### Ge2TeS (Cm): determination of the thickness of a film with (010) faces that yields a target minimum direct gap

For Ge2TeS (Cm), the thickness of a film with (010) faces is varied until the minimum direct gap comes within 0.020 eV of 1.122 eV, with each setting calculated in GPAW at the PBE level. The available settings are limited to 4, 8.1, 12.1 and 16.1 Å, and no runs are possible at other values.

A first calculation at 12.1 Å yields 1.005 eV. The value obtained so far lies below the target. To determine the direction in which to proceed, a run at 4 Å is added, and 1.267 eV is obtained. The runs at 4 Å and 12.1 Å lie on either side of the target, so an intermediate setting of 8.1 Å is used. This gives 1.113 eV. The search therefore ends, the target of 1.122 eV having been reached within the tolerance after three runs.